## Matching a target width of the top valence band of Si (P6_3/mmc) through adjustment of the biaxial strain in the plane normal to [001]

At which biaxial strain in the plane normal to [001] does the width of the top valence band of Si (P6_3/mmc) come to 3.63 eV, within a tolerance of 0.02 eV? Calculations with r2SCAN, carried out in the unnamed plane-wave code, are used to answer this. Runs were possible at -1.88, -0.77, 0 and +0.59 % only, and the discussion below is confined to these settings.

The search begins at 0 %, where the result is 3.56 eV.

As the value falls short of the target and the direction of change is not yet known, a second run is carried out at −0.77 %. It gives 3.67 eV. Although the target of 3.63 eV falls between the results obtained for −0.77 % and 0 %, which are neighbouring settings, neither result lies within the tolerance. Of the two, −0.77 % comes closest, giving 3.67 eV. A straight line drawn between the two results would meet the target at roughly −0.49 %.